Runs with rev-vdW-DF2 in VASP were used to locate the biaxial strain in the (0001) plane at which the band gap of LaLuY2O6 (P3m1) equals 3.895 eV to within 0.004 eV. All geometries come from an earlier relaxation with PBE. Runs are restricted to the following settings: -2.25, -1.5, -0.75 and 0 %.

Starting at 0 %, the result is 3.917 eV. The opening run was at the limit of the settings and gave too high a value. All other settings are therefore on the same side, and -0.75 % came next. It returned 3.894 eV. The value is acceptably close to 3.895 eV, so no further runs are needed.